The aim is to find the biaxial strain in the (001) plane at which the volume per atom of Zr5Hf2CN6 (Cm) comes to 12.505 Å³, within 0.040 Å³, using PET-OMat-S calculations in UPET. The accessible settings are limited to -2.4, -1.2, 0, +1.2 and +2.4 %, and no intermediate values can be run.

The search starts at 0 %, which gives 12.144 Å³. It is known that stretching a crystal usually gives it more volume. With the current value too low, the search moves to +1.2 %, and the run returns 12.329 Å³.

A straight line through the last two runs reaches the target at about +2.3 %. The nearest available setting is +2.4 %, which gives 12.522 Å³. The search is complete, since this value is within the tolerance.